I sought the pressure at which the lattice parameter a of TaNbAsP (Imm2) comes to 3.351 Å with a tolerance of 0.002 Å, running PBE calculations in VASP 6.6.1 at several settings. Calculations are available only at the following settings: 0, 2.5, 5, 7.5 and 10 GPa.

A first calculation at 5 GPa yields 3.363 Å. It is known that pressure usually shortens the lattice parameters. With the current value too high, this points me towards 10 GPa, where the result is 3.340 Å.

Drawing a straight line through the two most recent points, I expect the target at about 7.6 GPa. The nearest setting I can use is 7.5 GPa, giving 3.351 Å. This lies within the tolerance of the target, so I end the search here, after three runs.